Dependence of the mean nearest-neighbour distance of Sr2PdO3 (Immm) on strain along [001] under uniaxial stress

Target: a mean nearest-neighbour distance of 2.186 Å ± 0.002 Å for Sr2PdO3 (Immm). Parameter varied: strain along [001] under uniaxial stress. Method: PBEsol, VASP 6.6.1. Only the settings -1, 0, +1 and +2 % are available for the calculations.

The first run is made at 0 % and gives 2.157 Å. At this stage the result is too low, and stretching a crystal usually moves its atoms apart. Setting +1 % is therefore run next. It gives 2.171 Å. A straight line through the last two runs reaches the target at about +2.1 %. The nearest available setting is +2 %, which gives 2.186 Å. With this result inside the tolerance, the search is concluded.

For reference, the complete set of runs is given below in the order of execution.

```
strain (%)  mean nearest-neighbour distance (Å)
0                                         2.157
1                                         2.171
2                                         2.186
```